Ti2Ni (Fd-3m): finding the right strain along [001] under uniaxial stress for a target transverse strain

What strain along [001] under uniaxial stress puts the transverse strain of Ti2Ni (Fd-3m) at 0.808 %? Within 0.080 % is good enough. We try settings one by one with MEAM in LAMMPS. We can't pick any setting we like. We can run at -2.4, -1.2, +1.2 and +2.4 %, and only there.

At -1.2 %, the result is 0.401 %. That's our starting point. Right now we are too low. Here is the physics: a crystal that is stretched in one direction usually shrinks across it. That points to -2.4 %. The result is 0.833 %. This one is within the tolerance. So we are finished. It took two runs.